Target: formation energy = −2.08 eV/atom ± 0.09 eV/atom. Candidates: 12 crystals that contain phosphorus. Method: PBE+U in VASP, one candidate per run.

The mean atomic mass of each candidate is already known and is listed below.

\begin{tabular}{lrr}
\hline
candidate & structure & mean atomic mass (u) \\
\hline
Ni3PO4F3 & R3 & 29.8 \\
RbFeP3O9 & R3 & 27.0 \\
Na2FeP2O7 & P-42\_1m & 23.0 \\
Gd2Ni7P4 & Pmn2\_1 & 65.3 \\
KMnPO4 & P-1 & 27.0 \\
Cs2Co2P2O7 & Imm2 & 42.9 \\
Ca2FeP2O8 & C2/m & 25.1 \\
EuRu4P12 & Im-3 & 54.6 \\
Ni2BiPO6 & Cmcm & 45.3 \\
BaV2P4O14 & P-1 & 28.0 \\
GdErMn12P7 & P-6 & 57.2 \\
MnZn3P2O9 & C2/m & 30.5 \\
\hline
\end{tabular}

The choice is guided by earlier results for crystals that contain phosphorus, in which a higher mean atomic mass was mostly accompanied by a higher formation energy.

Starting with RbFeP3O9, the calculated formation energy is −2.58 eV/atom. Since the value lies below the target, MnZn3P2O9 is chosen for its higher mean atomic mass of 30.5 u. It yields −2.33 eV/atom. The value is below the target, which calls for a higher mean atomic mass. Cs2Co2P2O7, at 42.9 u, gives −2.13 eV/atom. The tolerance is met, and this crystal is the one looked for. The search took three runs.